# Tl6BiSb5 (P-4m2): adjusting strain along [100] under uniaxial stress to reach a required mean nearest-neighbour distance

In this example, runs with SevenNet-0 in SevenNet 0.13.0 are made at different settings of strain along [100] under uniaxial stress until the mean nearest-neighbour distance of Tl6BiSb5 (P-4m2) lies within 0.001 Å of 2.938 Å. The admissible settings are -3, -2, -1 and 0 %, and no values between them are computed.

The search starts at 0 %. The result there is 2.948 Å. Result so far: too high. Physical basis for the next step: stretching a crystal usually moves its atoms apart. Next setting: -1 %, giving 2.945 Å. A straight line through the last two runs reaches the target at about -3.3 %. The nearest available setting is -3 %, which gives 2.939 Å. This is within the tolerance, so the search ends.

All runs described above are collected in the following table in the order of execution.

```
strain (%),mean nearest-neighbour distance (Å)
0,2.948
-1,2.945
-3,2.939
```